This entry searches 15 crystals with the spinel structure that contain sulfur for a formation energy of -1.567 eV/atom within 0.050 eV/atom. Each candidate is calculated in turn with MACE-MPA-0 in MACE. The following values of mean nearest-neighbour distance come from earlier calculations on the candidates.

| candidate | mean nearest-neighbour distance (Å) |
|---|---|
| MgAl2S4 | 2.43 |
| Al2CdS4 | 2.46 |
| Y2CdS4 | 2.64 |
| In2NiS4 | 2.37 |
| CuRh2S4 | 2.33 |
| Cr2CdS4 | 2.44 |
| ZnIn2S4 | 2.47 |
| V2HgS4 | 2.46 |
| Lu2ZnS4 | 2.48 |
| FeNi2S4 | 2.16 |
| Sc2CdS4 | 2.57 |
| CaLu2S4 | 2.69 |
| Al2HgS4 | 2.46 |
| Co2NiS4 | 2.20 |
| Sc2FeS4 | 2.41 |

Earlier results for crystals with the spinel structure that contain sulfur show that those with a larger mean nearest-neighbour distance mostly have a lower formation energy. This trend guides the choice of candidates, and it applies only to crystals with the spinel structure that contain sulfur.

First candidate: Sc2FeS4, giving -1.390 eV/atom. This is too high, so a crystal with a larger mean nearest-neighbour distance is next: Al2CdS4, with 2.46 Å. It gives -0.955 eV/atom. The result for Al2CdS4 moved away from the target, against the rule of thumb, so the mean nearest-neighbour distance is not all that counts. The search continues. The next candidate, Y2CdS4, has a larger mean nearest-neighbour distance of 2.64 Å and gives -1.683 eV/atom. The last two results, joined by a straight line, point to a mean nearest-neighbour distance of about 2.61 Å. Of the remaining crystals, Sc2CdS4 (2.57 Å) is nearest, with -1.567 eV/atom. The value lies within the tolerance, so this crystal is the answer to the search.